For Ba2ZrTiO6 (P4/mmm), the biaxial strain in the (001) plane is varied until the mean nearest-neighbour distance is 2.2119 Å within 0.0020 Å. All runs use PBE in CP2K. The available settings are limited to -2, -1, 0, +1 and +2 %.

A first run at -1 % yields 2.1985 Å.

So far the result is too low, and because stretching a crystal usually moves its atoms apart, the search moves to +1 %: 2.2217 Å.

The last two runs, joined by a straight line, put the target at about +0.2 %. The run at 0 %, nearest available, gives 2.2109 Å.

This meets the target within the tolerance. The search ends after three runs.